We searched for the pressure that gave SnO (Cmce) a minimum direct gap of 2.648 eV, within 0.030 eV. The calculations used GLLB-SC in GPAW. A prior relaxation with HSE06+D3 supplied the crystal structures. The available settings were 0, 2, 4 and 6 GPa. No others could be used.

A first run at 0 GPa came out at 2.973 eV. The first run sat at the edge of the available settings, and its value came out too high. That left one side to search. 4 GPa came next and gave 2.443 eV.

A linear estimate put the target at about 2.5 GPa. The next run used 2 GPa, the nearest setting. Result: 2.644 eV. The target was 2.648 eV, and this result fell within the tolerance. The search ended.